## Which strain along [110] under uniaxial stress gives CdSe (zinc blende) the volume per atom we want?

For CdSe (zinc blende), which strain along [110] under uniaxial stress gives a volume per atom of 28.95 Å³, within 0.02 Å³? I find out by running optB86b-vdW calculations in VASP. For this exercise, runs are possible at -3, -1.5, 0, +1.5 and +3 % only.

The first calculation is at +3 %. It gives 29.26 Å³. With the value too high, I look at what we know: stretching a crystal usually gives it more volume. This points me to 0 %, and that run gives 29.07 Å³. Drawing a straight line through the last two results, I expect the target near −1.9 %. I run the closest available setting, −1.5 %, and get 28.94 Å³. Close enough: the search finishes here, after three runs in total.